Search over shear strain between [100] and [001] for a target mean nearest-neighbour distance in NbMo3S8 (Pmm2)

At what shear strain between [100] and [001] does the mean nearest-neighbour distance of NbMo3S8 (Pmm2) come to 2.392 Å, within 0.001 Å? To answer this, we ran calculations with LDA in SIESTA at a sequence of settings. The calculations could only be carried out at 0, +1.5, +3 and +4.5 %, so the answer has to be read from these settings.

At +4.5 %, the first calculation returned 2.384 Å.

After the first run, made at an extreme of the range, came out too low, the direction of the search was fixed, and the following run at +3 % produced 2.388 Å.

A linear estimate from the latest two points places the target at roughly +1.5 %, and the run at the nearest setting, +1.5 %, returned 2.393 Å.

Since this is within the tolerance, the search was complete.